Among 10 crystals that contain sulfur, we search for a refractive index of 2.498, with a tolerance of 0.020. The refractive index is calculated for one candidate after another, with r2SCAN in the unnamed code.

Below is the minimum direct gap of each candidate. These numbers are from earlier calculations.

```json
[
  {"candidate": "RbInS2 (I4/mcm)", "minimum direct gap (eV)": 2.72},
  {"candidate": "ZnBe3SeS3 (R3m)", "minimum direct gap (eV)": 3.31},
  {"candidate": "Zn3PbS4 (P3m1)", "minimum direct gap (eV)": 1.50},
  {"candidate": "CuCSN (P6_3mc)", "minimum direct gap (eV)": 2.66},
  {"candidate": "GaS (Pnnm)", "minimum direct gap (eV)": 2.44},
  {"candidate": "LiYS2 (I-42d)", "minimum direct gap (eV)": 3.54},
  {"candidate": "Pb2SO5 (C2/m)", "minimum direct gap (eV)": 3.71},
  {"candidate": "Na2AlGaS4 (I-4)", "minimum direct gap (eV)": 3.80},
  {"candidate": "CdS (zinc blende)", "minimum direct gap (eV)": 1.54},
  {"candidate": "AlAgS2 (I-42d)", "minimum direct gap (eV)": 2.52}
]
```

I used a trend from earlier results for crystals that contain sulfur. In these, a larger minimum direct gap mostly comes with a lower refractive index.

First we calculate ZnBe3SeS3. It gives 2.299.

This is too low. So we pick a crystal with a smaller minimum direct gap: AlAgS2, with 2.52 eV. It gives 2.294.

AlAgS2 did not behave as expected. Its result is further from the target. This shows that minimum direct gap is not the only factor. We keep searching. Since the result is too low, we look for a smaller minimum direct gap. CdS has 1.54 eV. Its result is 2.344.

The value is too low, so the next crystal needs a smaller minimum direct gap. We try Zn3PbS4 (1.50 eV) and get 2.496.

This result is within the tolerance, so the search is over. This is the crystal we wanted.